At which strain along [010] under uniaxial stress does the density of LiAg3Ir2O6 (C2/m) reach 8.65 g/cm³? A deviation of 0.01 g/cm³ is allowed. The runs use PBE in VASP 6.6.1. The settings at which a calculation may be performed are restricted to -3, -2, -1 and 0 %.

The first result is 8.69 g/cm³. It comes from the run at -3 %.

So far the result was too high. It is known that stretching a crystal usually lowers its density. That pointed to -1 % as the next setting. The run gave 8.61 g/cm³.

Draw a straight line through the last two results. It meets the target near -2.0 %. The closest setting is -2 %, which gives 8.65 g/cm³.

The target is met within the tolerance. That ends the search after three runs.